We searched 11 crystals that contain ruthenium for one with a density of 5.37 g/cm³, within 0.30 g/cm³, computing the density of each candidate in turn with WC in SIESTA 5.4.2. The candidates and their known mean atomic mass are as follows.

| candidate | mean atomic mass (u) |
|---|---|
| Co3Ru2Si10 (I4/mmm) | 43.99 |
| RuWO4 (Cmmm) | 58.15 |
| TiTaRhRu (P4mm) | 108.20 |
| RuAs2 (Pnnm) | 83.64 |
| Ba2LiRuO6 (Fm-3m) | 47.87 |
| RuTeSe (P2_13) | 102.55 |
| RuSi2 (fluorite) | 52.41 |
| RuSi (CsCl type) | 64.58 |
| Pt2Ru2Si3Ge (Pm) | 93.65 |
| TaRu (P4/mmm) | 141.01 |
| Sr2HfRuO6 (I4/m) | 55.08 |

In earlier results for crystals that contain ruthenium, the density was mostly higher where the mean atomic mass was higher. The search uses this as a guide.

For TaRu, the first candidate, the density is 14.99 g/cm³.

Since the result is too high, we chose Co3Ru2Si10, whose mean atomic mass is lower at 43.99 u, and obtained 5.38 g/cm³.

The target, 5.37 g/cm³, is thus matched within the tolerance, and the search ends with this crystal after two runs.